LiAsO3 (R-3): biaxial strain in the (0001) plane required for a given minimum direct gap

The question was at which biaxial strain in the (0001) plane the minimum direct gap of LiAsO3 (R-3) would be 4.047 eV, with a tolerance of 0.040 eV. It was answered by runs with PBEsol in VASP 6.6.1. The available settings were limited to -1.6, -0.8, 0, +0.8 and +1.6 %, and no runs were made at other values.

A first calculation at +0.8 % yielded 3.664 eV. With the result too low and no direction yet known, the next run was placed at +1.6 %. It gave 3.476 eV. A straight line through the last two runs reached the target at about −0.83 %. The nearest available setting, −0.8 %, gave 4.028 eV. The result lay within the tolerance around the target of 4.047 eV, so no further run was made.

The runs described above are listed below in the order in which they were made.

| strain (%) | minimum direct gap (eV) |
|---|---|
| 0.8 | 3.664 |
| 1.6 | 3.476 |
| −0.8 | 4.028 |